At which thickness of a hydrogen-capped film with (001) faces does Si (diamond) reach an electron affinity of 3.36 eV, within 0.03 eV? We settle this with PBE calculations done in Quantum ESPRESSO 7.5. Only the settings 5.5, 9.6, 13.7 and 17.8 Å are available for runs.

At 9.6 Å, the starting point, the result is 3.79 eV. Too high, and with one run we do not know in which direction to change the setting. The second run, at 5.5 Å, gives 3.38 eV. We stop here. At 5.5 Å the result is 3.38 eV, close enough to 3.36 eV, and two runs were needed.